Finding the strain along [11-20] under uniaxial stress at which La2O3 (P-3m1) has the wanted volume per atom

For La2O3 (P-3m1), the task is to tune the strain along [11-20] under uniaxial stress until the volume per atom is 15.966 Å³, within 0.005 Å³. Each setting is calculated with PBEsol in VASP. We can run the calculation at -2, -1, 0, +1 and +2 %, but not at settings between these values.

At 0 %, the starting point, the result is 15.939 Å³. Our current value was too low. Physics helps here: stretching a crystal usually gives it more volume. That fixes the side of the next setting, +2 %, and the run there gave 16.000 Å³. From a linear estimate through the last two points, the target lies near +0.9 %. We ran the closest available setting, +1 %, and obtained 15.965 Å³. This lies close enough to the target value of 15.966 Å³, so no further runs are needed.